At which biaxial strain in the (001) plane does Sr2RuSnO6 (I4/m) attain a mean nearest-neighbour distance of 2.134 Å, to within 0.001 Å? This was determined from MACE-MPA-0 calculations performed with MACE. Calculations are available only at the following settings: -1.5, 0, +1.5 and +3 %.

The first run, at +1.5 %, gives 2.150 Å.

Because stretching a crystal usually moves its atoms apart, a value that is too high indicates on which side the target lies. The next run was therefore made at -1.5 % and yielded 2.134 Å.

This agrees with the target of 2.134 Å within the tolerance, and the search ends after two runs.